For MgZnO2 (R-3m), the band gap is to reach 2.67 eV, within 0.01 eV. The biaxial strain in the (0001) plane needed for this is found with revPBE+D3(BJ) calculations in VASP 6.6.1. The calculations cover only the settings -1, 0, +1 and +2 %.

A first run is made at -1 %. The result is 2.73 eV. Too high a result at the end of the range leaves only one direction open. The first run gave such a result. The next run therefore uses +1 %. It yields 2.60 eV.

A linear estimate from the last two runs puts the target near -0.1 %. The closest available setting is 0 %, which gives 2.67 eV. This lies close enough to the target of 2.67 eV. The search stops after three runs.

The table that follows summarises the runs. Their order is the order of calculation.

| strain (%) | band gap (eV) |
|---|---|
| -1 | 2.73 |
| 1 | 2.60 |
| 0 | 2.67 |